This search looks among 10 crystals that contain magnesium for one with a band gap of 0.95 eV, within 0.10 eV. Candidates are calculated one by one with PBE in GPAW. The structures used here were relaxed with PBEsol before these calculations were made.

For each candidate, the known mean atomic mass is shown in the table.

| candidate | mean atomic mass (u) |
|---|---|
| Sr3MgO4 (P4/mmm) | 43.9 |
| MgZnO2 (F-43m) | 30.4 |
| Mg6SbAs2P (Fmm2) | 44.8 |
| MgCdSe2 (P3m1) | 73.7 |
| MgZnSe2 (Cm) | 61.9 |
| Ca2Mg2ScHfGe4 (Amm2) | 64.3 |
| MgSc2Al2CdO8 (Pm) | 29.2 |
| MgZnHg2Se4 (C2) | 100.8 |
| MgSiO3 (C2/m) | 20.1 |
| Ba2MgWO6 (Fm-3m) | 57.9 |

Among crystals that contain magnesium, a higher mean atomic mass mostly goes with a smaller band gap. This follows from earlier results and guides the search. MgZnO2 is the first candidate. It gives 1.78 eV. Since the value is too high, we move to a higher mean atomic mass. The candidate is Mg6SbAs2P (44.8 u), which gives 0.98 eV. The result is close enough to the target of 0.95 eV. This crystal is the answer, found after two runs.